For Na (hcp), the share of Na replaced by Li was varied to bring the lattice parameter a to 3.09 Å, within 0.03 Å. Each run was an r2SCAN calculation in GPAW. Because runs were possible at 0, 33.3, 83.3 and 100 % only, the search was restricted to this set of settings.

At 83.3 %, the first calculation gave 3.23 Å. The value was above the target. Since one run could not show the direction, a second run was made at 0 %, which gave 3.75 Å. The last step had gone the wrong way, so the next run was made at 100 %, on the other side. It gave 3.09 Å. The result was within the tolerance, and the search ended here after three runs.